## Which biaxial strain in the (001) plane brings the band gap of Al2SbAs (P-4m2) to a set value?

We look for the biaxial strain in the (001) plane that brings the band gap of Al2SbAs (P-4m2) to 0.519 eV, with a tolerance of 0.006 eV. Each run uses PW91+SOC in VASP. A separate PBEsol relaxation fixed the crystal structures before this step. For this task, you pick your runs from 0, +1, +2 and +3 % and from nothing else.

The first run, at +3 %, gives 0.447 eV. The first value is too low, and the setting behind it already lies at the edge of the range. The remaining candidates all lie on one side, and +1 % comes next. It yields 0.559 eV. Drawing a straight line through the last two results puts the target near +1.7 %. The run at +2 %, the nearest setting, gives 0.523 eV. The run at +2 % gives 0.523 eV, close enough to 0.519 eV. You stop here after three runs.